The question is what biaxial strain in the (001) plane brings the maximum zone-centre phonon frequency without LO shift of TaNb3N4 (Pmm2) to 583 cm⁻¹, give or take 2 cm⁻¹. It is settled by PBEsol calculations in VASP. The choice is restricted to 0, +1.5, +3 and +4.5 %.

First run at 0 %: the result is 614 cm⁻¹. Since the first run sat at the edge of the available settings and its value was too high, the remaining settings all lie on one side. Of these, +3 % is tried next and gives 573 cm⁻¹. The target lies between the results at 0 % and +3 %, so the next run is at +1.5 %. It gives 584 cm⁻¹. The result is within the tolerance. The search is complete after three runs. Exactly 583 cm⁻¹ would lie at roughly +1.64 %, by interpolation between runs.